The pressure at which the volume per atom of Hf5Al2C3 (R-3m) reaches 14.746 Å³, within 0.060 Å³, is determined from calculations with PET-OMAD-S in UPET. The settings accessible to the calculations are restricted to 0, 4, 8 and 12 GPa.

A first run at 0 GPa gives 15.529 Å³.

The last value was found to be too high. This points to the side of 4 GPa, because pressure lowers the volume per atom, and a value of 15.099 Å³ was obtained with that setting.

Assuming a linear dependence between the last two points, the target would be reached at about 7.3 GPa. At 8 GPa, the nearest setting available, 14.731 Å³ is obtained.

This is within the tolerance of the target, 14.746 Å³, and the search was ended after three runs.